The biaxial strain in the (10-10) plane at which the longitudinal speed of sound of InAlN2 (P3m1) equals 7.007 km/s, to within 0.008 km/s, is found by calculations in Quantum ESPRESSO with PBEsol. Only the following settings are available for calculation: -3.6, -2.4, -1.2 and 0 %.

First run: −3.6 %, result 7.091 km/s. The first run used a setting at one end of the range, and its value was too high. Only settings on one side remain, so the next run uses −2.4 %. It gives 7.056 km/s. Fitting a straight line to the last two runs gives roughly −0.7 %. The closest setting is −1.2 %, where the value is 7.005 km/s. The result lies within the tolerance, and the search stops here, after three runs.

The runs described above are listed below in the order in which they were made.

<table>
<tr><th>strain (%)</th><th>longitudinal speed of sound (km/s)</th></tr>
<tr><td>−3.6</td><td>7.091</td></tr>
<tr><td>−2.4</td><td>7.056</td></tr>
<tr><td>−1.2</td><td>7.005</td></tr>
</table>